Exercise: find the pressure for which the lattice parameter c of B2TeS2 (I4_1md) equals 8.558 Å to within 0.009 Å. We use PET-OMat-S, as implemented in UPET. Only the settings 0, 1.5, 3 and 4.5 GPa are available for the calculations.

At 3 GPa, the calculation gives 8.619 Å. We have a value that is too high. It is known that pressure usually shortens the lattice parameters. That points the search toward 4.5 GPa. With 4.5 GPa we obtain 8.563 Å. That is close enough to 8.558 Å. No further run is needed.